The aim is to find, among 11 films with (110) faces, a crystal whose electron affinity is 1.93 eV within 0.10 eV. We calculate one candidate after another, using PBE+D4 in CP2K 2026.2. The geometries were not relaxed in this step, but earlier with PBE. The following table summarises what earlier calculations tell us about the band gap of each candidate.

```
candidate	crystal structure	film	band gap (eV)
AlN(110)	rock salt	7.2 Å	0.8
InAs(110)	zinc blende	8.7 Å	0.8
InN(110)	zinc blende	8.9 Å	0.4
BaO(110)	rock salt	7.9 Å	1.7
AlHO2(110)	Pnma	4.1 Å	4.0
ZnHgO2(110)	Cmmm	6.1 Å	0.2
ZnO(110)	zinc blende	8.2 Å	1.3
AlAs(110)	zinc blende	10.1 Å	0.8
InCuSe2(110)	I-42d	4.2 Å	1.2
BaSrCl2F2(110)	Imma	4.3 Å	5.5
CuInS2(110)	I-42d	5.9 Å	0.9
```

Earlier results for films with (110) faces show that those with a larger band gap mostly have a smaller electron affinity, and we use this to guide the choice. InN(110) goes first, with an electron affinity of 4.77 eV. Too high, so we move to a larger band gap and try AlHO2(110) (4.0 eV). Its result is 2.60 eV. A linear estimate from the last two results places the target near a band gap of 5.1 eV. The closest remaining candidate is BaSrCl2F2(110), at 5.5 eV, which gives 2.00 eV. The result for BaSrCl2F2(110), 2.00 eV, is close enough to 1.93 eV. It took three runs.